One of 13 crystals that contain gallium is to be found whose volume per atom is 25.235 Å³, to within 0.900 Å³. SevenNet-l3i5 calculations in SevenNet 0.13.0 treat one candidate at a time. Known beforehand is the mean atomic mass of every candidate:

```
candidate   structure  mean atomic mass (u)
Na2AlGaO4       P-3m1                  25.8
AlGa2N3         I-4m2                  34.7
MgScGaO4          R3m                  29.0
Ca3Al2GaSb       Imm2                  52.2
VGa3            Pm-3n                  65.0
GaBSbN            R3m                  54.1
GaSbTe3            Cc                 114.9
SrGaGe          P-6m2                  76.7
Ga2O3            Pbcn                  37.5
GaIn2Bi2P       I-4m2                 124.7
ScGaIn2N4        R-3m                  50.0
ZnAlGaO4          R3m                  32.3
AlGaInN3         I4mm                  42.3
```

In earlier results for crystals that contain gallium, mean atomic masses and volumes per atom mostly rise together. A higher mean atomic mass thus suggests a larger volume per atom.

1. The first candidate is ZnAlGaO4. Its volume per atom comes out as 10.653 Å³.
2. The value falls short of the target, so the choice moves to a higher mean atomic mass. SrGaGe (76.7 u) gives 25.581 Å³.

The search is over: this is the crystal sought. Total: two runs.